The question is at which strain along [110] under uniaxial stress the transverse strain of CdGeAs2 (I-42d) reaches 0.9 %, within 0.1 %. This is answered by calculations with SCAN in VASP 6.6.1. Runs can only be performed at the following settings: -3, -1.5, +1.5 and +3 %.

Starting at +3 %, the result is -0.9 %. The value so far is too low. Since a crystal that is stretched in one direction usually shrinks across it, the next run uses +1.5 %, which gives -0.4 %. From a straight line through the two most recent results, the target should be met near -2.4 %. The run was made at -3 %, the nearest possible setting, giving 0.9 %. The result is close enough to the target of 0.9 %, and three runs were needed in total.

A summary of all runs, in the order of execution, is given here.

```
strain (%)  transverse strain (%)
3                            -0.9
1.5                          -0.4
-3                            0.9
```